## The density across crystals with the cubic perovskite structure that contain bromine: a search for one value

We search 8 crystals with the cubic perovskite structure that contain bromine for a density of 4.01 g/cm³, within 0.04 g/cm³, calculating one candidate at a time with SevenNet-0 in SevenNet. Our starting point is the mean atomic mass of each candidate, listed below.

```
candidate  mean atomic mass (u)
CsCdBr3                      97
RbCdBr3                      88
CsTlBr3                     115
CsPbBr3                     116
RbCaBr3                      73
RbGeBr3                      80
CsSnBr3                      98
RbSnBr3                      89
```

Earlier results for crystals with the cubic perovskite structure that contain bromine show that those with a higher mean atomic mass mostly have a higher density. We use this to guide the choice.

1. For RbCaBr3, our first candidate, the density is 3.21 g/cm³.
2. The value is too low. Next comes CsSnBr3, whose mean atomic mass of 98 u is higher, and it gives 3.98 g/cm³.

That value matches the target, 4.01 g/cm³, and the search ends after two runs.